Searching crystals that contain aluminium for a target minimum direct gap

Among 15 crystals that contain aluminium, we look for a minimum direct gap of 1.050 eV within 0.100 eV, computing each candidate with rVV10 in the unnamed plane-wave code. Earlier calculations give the mean nearest-neighbour distance for every candidate, as the following table shows.

\begin{tabular}{lrr}
\hline
candidate & structure & mean nearest-neighbour distance (Å) \\
\hline
AlB2P3 & Amm2 & 1.928 \\
AlB2N3 & Amm2 & 1.500 \\
AlB5N6 & P-6m2 & 1.531 \\
AlB2As3 & Amm2 & 2.029 \\
AlN & wurtzite & 1.906 \\
Li3AlGa2Se3S3 & Cm & 2.545 \\
AlN & WC type & 2.094 \\
Al2GaB3N6 & P-6m2 & 1.678 \\
AlB2AsN2 & Cm & 1.618 \\
AlBN2 & C2/m & 1.541 \\
AlB2Sb3 & Amm2 & 2.234 \\
Al2Se5 & C2/m & 2.452 \\
AlBN2 & Pmm2 & 1.542 \\
MgAl2Se4 & R-3m & 2.428 \\
AlB3As2N2 & Pmm2 & 1.639 \\
\hline
\end{tabular}

Among crystals that contain aluminium, a larger mean nearest-neighbour distance has mostly gone together with a smaller minimum direct gap in earlier results, and the search makes use of this. Candidate one is AlB2As3, which yields 0.836 eV. Too low. Next comes AlN (wurtzite), with a smaller mean nearest-neighbour distance of 1.906 Å. We obtain 4.066 eV. Since the result is too high, we go to a larger mean nearest-neighbour distance: AlB2P3, at 1.928 Å, gives 0.986 eV. The calculation for AlB2P3 gives 0.986 eV, which lies within the tolerance. The search ends after three runs.